## Transverse speed of sound of crystals that contain manganese: locating a target value

Among 13 crystals that contain manganese, we look for one with a transverse speed of sound of 3.65 km/s, to within 0.06 km/s. Candidates are calculated one after another with PET-OMat-S in UPET 0.3.1.

The following table lists the mean nearest-neighbour distance of each candidate, known from earlier calculations.

| candidate | structure | mean nearest-neighbour distance (Å) |
|---|---|---|
| MnCo2Pd | P4mm | 2.512 |
| MnCoNi3Pt3 | P-4m2 | 2.588 |
| Mn2Fe3 | C2/m | 2.421 |
| Li4Mn4As3P | P4mm | 2.473 |
| MnNi2Sb | P4_2/mmc | 2.592 |
| Mn3PdN | Pm-3m | 2.131 |
| Li2MnCoAs2 | P-4m2 | 2.490 |
| LiMn2NiSb2 | R3m | 2.567 |
| MnCoRu2 | P3m1 | 2.483 |
| MnCrInCu | P4mm | 2.680 |
| MnFe | CsCl type | 2.433 |
| MnFeC2O6 | R-3 | 1.480 |
| Mn2Ni5Pt | P4/mmm | 2.527 |

Among crystals that contain manganese, a larger mean nearest-neighbour distance has mostly gone with a lower transverse speed of sound in earlier results. The search uses this as a guide.

For MnCrInCu, the first candidate, the calculated transverse speed of sound is 2.17 km/s. The value is below the target. The next candidate, MnFeC2O6, has a smaller mean nearest-neighbour distance of 1.480 Å and yields 3.59 km/s. This crystal meets the target 3.65 km/s within the tolerance, so it is the one sought. The search ends after two runs.